Biaxial strain in the (11-20) plane as a handle on the in-plane stress of LiO (P6_3/mmc)

The task is to find the biaxial strain in the (11-20) plane that brings the in-plane stress of LiO (P6_3/mmc) to 4.250 GPa, within 0.500 GPa, using PBEsol in VASP. Before guessing, remember that the setting can only be -3, -1.5, +1.5 and +3 %, because those are the runs we are able to do.

Starting with -1.5 %, the result is -2.858 GPa. So far the result is too low. We know that more stretching needs more tensile stress. That points us to +3 %, which comes out at 4.447 GPa. Close enough to 4.250 GPa, and the search ends after two runs. An interpolation between the runs gives about +2.88 % as the setting for exactly 4.250 GPa.